Among 16 indium vacancies, we seek one with a defect formation energy of 3.85 eV to within 0.20 eV, calculating the defect formation energy with MACE-MPA-0 in MACE for one candidate at a time. Earlier calculations provide the outward shift of the neighbours for every candidate, as summarised in the following table.

```
candidate   crystal structure                                                                 defect  mean outward shift of neighbours (Å)
AlIn3As4                  R3m                             In vacancy (site 3 of 3), cell of 31 atoms                                  -0.3
Al4InN5                   R3m                                           In vacancy, cell of 39 atoms                                   0.0
ScGaIn2O6                  R3                             In vacancy (site 2 of 2), cell of 39 atoms                                   0.2
GaInAs2                   R3m                                           In vacancy, cell of 27 atoms                                  -0.4
AlInO3                    R3c                                           In vacancy, cell of 39 atoms                                   0.1
Ga2In3As4P                R3m                    In vacancy (next to 3 As and 1 P), cell of 29 atoms                                  -0.3
La3InN                  Pm-3m                                           In vacancy, cell of 39 atoms                                   0.1
AlIn5Sb6                 Pmm2                             In vacancy (site 2 of 3), cell of 23 atoms                                  -0.4
In4Te3                   R-3m                            In vacancy (next to 6 Te), cell of 27 atoms                                   0.0
GaInCdO4                 Imma                                           In vacancy, cell of 27 atoms                                   0.1
Ga3InN4                  Amm2  In vacancy, −0.5% biaxial strain in the (010) plane, cell of 31 atoms                                   0.0
In3AsPN                  Imm2                     In vacancy (next to 2 N and 2 P), cell of 29 atoms                                   0.1
Hf2InPt2Sb              I-42d                                           In vacancy, cell of 23 atoms                                   0.0
AlIn5As6                 P3m1                             In vacancy (site 5 of 5), cell of 35 atoms                                  -0.3
In5As4P                   R3m                             In vacancy (site 2 of 5), cell of 29 atoms                                  -0.3
GaInS3                    R3c                                           In vacancy, cell of 29 atoms                                  -0.1
```

Among indium vacancies, previous calculations show that a larger outward shift of the neighbours generally accompanies a higher defect formation energy. The selection is informed by this correlation.

The search starts with the In vacancy in Ga3InN4, yielding 5.03 eV. As this exceeds the target, a crystal with a smaller outward shift of the neighbours is chosen next: the In vacancy in GaInS3, with -0.1 Å, which gives 3.72 eV. As this matches the target within the tolerance, the crystal sought has been found and the search terminates.